Using PBEsol in Quantum ESPRESSO, we calculate the basal-plane thermal expansion coefficient at 300 K of 12 crystals that contain potassium one at a time until one reaches 29.09 ×10⁻⁶/K, within 1.00 ×10⁻⁶/K.

Earlier calculations provide the formation energy for each of the candidates, which we collect in the table below.

```
candidate         formation energy (eV/atom)
KHF2 (I4/mcm)                          -2.33
KTlO2 (R-3m)                           -1.11
KYS2 (R-3m)                            -1.95
K2NiCl4 (P4/mmm)                       -1.42
KLaO2 (R-3m)                           -2.70
KNbO2 (P6_3/mmc)                       -2.22
KNaTe (P4/nmm)                         -0.98
KLiTe (P4/nmm)                         -1.07
KLiSe (P4/nmm)                         -1.22
KNbO3 (R3m)                            -2.61
KYO2 (R-3m)                            -2.84
K2PtCl4 (P4/mmm)                       -1.39
```

For crystals that contain potassium, earlier results indicate that the formation energy and the basal-plane thermal expansion coefficient at 300 K mostly rise together, with a higher formation energy going with a larger basal-plane thermal expansion coefficient at 300 K. We let this guide the search.

For the first candidate, KNbO2, the calculation gives 6.98 ×10⁻⁶/K.

The value is too low. A higher formation energy should help, so we take KTlO2, whose formation energy is -1.11 eV/atom, and obtain 11.98 ×10⁻⁶/K.

As this falls short, the next choice is KNaTe, whose formation energy of -0.98 eV/atom is higher, and its result is 39.42 ×10⁻⁶/K.

Taking the last two results as points on a straight line places the target at a formation energy near -1.03 eV/atom. With -1.07 eV/atom, KLiTe is the nearest remaining candidate. It gives 28.96 ×10⁻⁶/K.

This crystal satisfies the target of 29.09 ×10⁻⁶/K, which ends the search.